**Dependence of the uniaxial stress of AuPt (WC type) on strain along [0001] under uniaxial stress**

The aim is to find the strain along [0001] under uniaxial stress at which the uniaxial stress of AuPt (WC type) reaches −2.32 GPa, within 0.20 GPa. This is determined by calculations with PBEsol in VASP 6.6.1. Results may be obtained at -1, -0.5, +0.5 and +1 %, but not at intermediate or other settings.

The search begins at −0.5 %, where the result is −1.13 GPa. At this stage the result was too high. It is known that more stretching needs more tensile stress. Accordingly, the search moved to −1 %, where the calculated value was −2.28 GPa. This result lies within the tolerance, and the search ended.